### Finding a crystal with a target Young's modulus among crystals of space group P6/mmm

This search runs through 10 crystals of space group P6/mmm, one r2SCAN calculation in the unnamed plane-wave code at a time, until a Young's modulus of 113.24 GPa, within 20.00 GPa, turns up.

From earlier calculations, the formation energy of each candidate is known. The values are as follows.

```
candidate,formation energy (eV/atom)
ZrNbB4,-0.9163
HfB2,-1.0704
MoO3,-1.9591
HfNbB4,-0.9135
YB2,-0.6422
LaAg2,-0.2936
LaAg3B2,0.4273
TiNbB4,-0.9543
CaCu5,-0.1127
TaB2,-0.6775
```

Earlier data on crystals of space group P6/mmm suggest that the formation energy and the Young's modulus move apart: a higher formation energy mostly comes with a lower Young's modulus. The choice of candidates follows this.

First up is TaB2, yielding 512.84 GPa. That is too high, so we pick a crystal with a higher formation energy: LaAg3B2, with 0.4273 eV/atom. It gives 131.34 GPa. With that, the search finds its crystal and ends.